# Which of the crystals of four elements reaches a wanted band gap

I look among 12 crystals of four elements for one with a band gap of 0.752 eV within 0.100 eV, calculating each candidate in turn with LDA in VASP. The geometries used here had been relaxed with PBE in advance. Each candidate's mean atomic mass is known beforehand and appears below.

```
candidate,mean atomic mass (u)
Li2TaPO6 (R-3),32.2
CaHfAl2O6 (R32),36.9
ZrHfGe2O8 (I-4),45.2
Na3Bi2PS6 (P-3m1),59.2
Y6GaInN8 (C2/m),51.9
GaFe2NiN (P4/mmm),50.8
ZrHfSn2O8 (Pmmm),52.9
VMnB2Se6 (R-3),60.1
Sr2ZrSnO6 (P4/mbm),48.1
BeCdTeSe (P3m1),82.0
Al2GaIn3N6 (C2/m),46.0
Cs4Ag2BiSb (Amm2),134.8
```

Earlier results for crystals of four elements show that those with a higher mean atomic mass mostly have a smaller band gap. I used this to choose among the candidates. For BeCdTeSe, the first candidate, I get 1.012 eV. Too high, so next comes Cs4Ag2BiSb with a higher mean atomic mass of 134.8 u, giving 0.756 eV. With this result, the search is complete. This is the crystal I was after.